The task is to bring the density of WMoSi2Ge2 (Amm2) to 9.04 g/cm³, within 0.01 g/cm³, by changing the biaxial strain in the (001) plane. Each run is a PBE calculation in GPAW. The choice is limited to -0.5, 0, +0.5 and +1 %. A run at a setting in between is not possible.

We begin with 0 % and obtain 9.18 g/cm³. The last run gives a value that is too high. The next setting follows from the fact that stretching a crystal usually lowers its density. It is +0.5 %, and it gives 9.10 g/cm³. By a straight line through the last two runs, the target lies near +0.88 %. The nearest setting is +1 %. It yields 9.03 g/cm³. That is within the tolerance, so the search stops here.

Each run is shown below, in the order in which it was made.

| strain (%) | density (g/cm³) |
|---|---|
| 0 | 9.18 |
| 0.5 | 9.10 |
| 1 | 9.03 |